Searching over the biaxial strain in the (001) plane to reach a target density for Sr2CrReO6 (Fm-3m)

The task was to find the biaxial strain in the (001) plane that brought the density of Sr2CrReO6 (Fm-3m) to 6.76 g/cm³, within 0.01 g/cm³. Each run was a MACE-MPA-0 calculation done in MACE. We could only run calculations at -1, -0.5, 0, +0.5 and +1 %, so we limited the search to these settings.

We began with a run at 0 %, which gave 6.80 g/cm³.

At this point the value was too high. We knew that stretching a crystal usually lowers its density, so we chose +0.5 % as the next setting, on the side that this pointed to. It gave 6.76 g/cm³. That result fell within the tolerance of the target, and we ended the search after two runs.